The aim was to find which of 10 crystals of space group Cm that contain phosphorus has a mean nearest-neighbour distance of 2.42 Å, within 0.01 Å. Candidates were calculated one after another using PET-OMat-S in UPET 0.3.1.

The candidates and their known mean atomic mass are listed below.

\begin{tabular}{lr}
\hline
candidate & mean atomic mass (u) \\
\hline
Al2Ga6PN7 & 37.58 \\
TaNbAsP & 94.94 \\
In6PN5 & 65.83 \\
Al3Ga3Sb2As3P & 65.78 \\
Al5BP6 & 27.63 \\
AlGa2As2P & 57.87 \\
Al5InAs3P3 & 47.28 \\
Al2Ga2AsP3 & 45.16 \\
TaNbP2 & 83.95 \\
TaNb2AsP2 & 83.94 \\
\hline
\end{tabular}

In earlier results for crystals of space group Cm that contain phosphorus, crystals whose mean atomic mass is higher mostly have a larger mean nearest-neighbour distance. We rely on this trend when selecting candidates. We started with TaNbP2, which gave 2.54 Å. The value was too high. The next candidate, Al3Ga3Sb2As3P, has a lower mean atomic mass of 65.78 u, and it gave 2.48 Å. Drawing a straight line through the last two results gives a mean atomic mass of about 47.61 u for the target. We chose Al5InAs3P3, at 47.28 u, and obtained 2.42 Å. It is therefore the crystal that was looked for. The search required three runs.